We search for the strain along [1-100] under uniaxial stress that brings the volume per atom of BaTiO3 (P6_3/mmc) to 13.353 Å³ ± 0.010 Å³. All runs use r2SCAN in the unnamed code. The choice of setting is limited to -2, -1, 0, +1 and +2 %.

First run: +1 %, giving 13.281 Å³.

The value so far is too low. Since stretching a crystal usually gives it more volume, the next setting is +2 %. It gives 13.353 Å³.

This value is within the tolerance of the target. The search took two runs in total.